Which of the crystals of space group I-4m2 that contain phosphorus has the wanted shear modulus

Target: a shear modulus of 41.11 GPa, give or take 0.80 GPa. Candidates: 10 crystals of space group I-4m2 that contain phosphorus. Method: MACE-MPA-0 in MACE 0.3.16, one crystal per run. Earlier calculations give the mean nearest-neighbour distance for each candidate, as follows.

| candidate | mean nearest-neighbour distance (Å) |
|---|---|
| GaIn2As2P | 2.554 |
| AlIn2P3 | 2.493 |
| AlGa4As4P | 2.455 |
| GaIn2Sb2P | 2.652 |
| Ga5AsP2N2 | 2.190 |
| GaIn2Bi2P | 2.699 |
| AlGa2AsP2 | 2.402 |
| CaNiCuP2 | 2.472 |
| AlIn2Sb2P | 2.646 |
| Ga2InB2P5 | 2.196 |

Earlier results on crystals of space group I-4m2 that contain phosphorus link the two properties. Where the mean nearest-neighbour distance is larger, the shear modulus is mostly lower, and this guides which candidate to try.

The first run, for GaIn2Sb2P, gives 22.17 GPa.

Since that is too low, we pick a crystal with a smaller mean nearest-neighbour distance, namely AlGa2AsP2 at 2.402 Å. It gives 41.58 GPa.

That settles it. This crystal is the one looked for.